The question is which biaxial strain in the (001) plane gives AlAs (zinc blende) a mean nearest-neighbour distance of 2.457 Å, to within 0.001 Å. I answered it with PBEsol calculations in ABINIT. Runs are only available at -2.25, -1.5, -0.75 and 0 %.

First run at −1.5 %, result 2.445 Å. So far the result is too low. Because stretching a crystal usually moves its atoms apart, the setting moves to 0 %, which gives 2.457 Å. That is within the tolerance, so the search stops here.